We sought the biaxial strain in the (001) plane at which the minimum direct gap of SiO2 (C2/c) reaches 6.67 eV, within 0.02 eV, using r2SCAN calculations in GPAW 26.7.0. Runs can be carried out only at 0, +0.75, +1.5 and +2.25 %, with no intermediate settings.

The search starts at 0 % with a result of 6.80 eV.

With the first run placed at one end of the range of settings and its result too high, all remaining candidates lie on a single side. Among them, +1.5 % comes next, and it gives 6.61 eV.

From a straight line through the last two points, the target should lie at roughly +1.03 %. The run at +0.75 %, the nearest setting available, yields 6.71 eV.

Neither +0.75 % nor +1.5 %, which are adjacent among the available settings, brings the result within the tolerance, even though the target of 6.67 eV lies between their results. The closest is +0.75 %, with 6.71 eV. On a straight line between the two results, the target would be reached at about +1.05 %.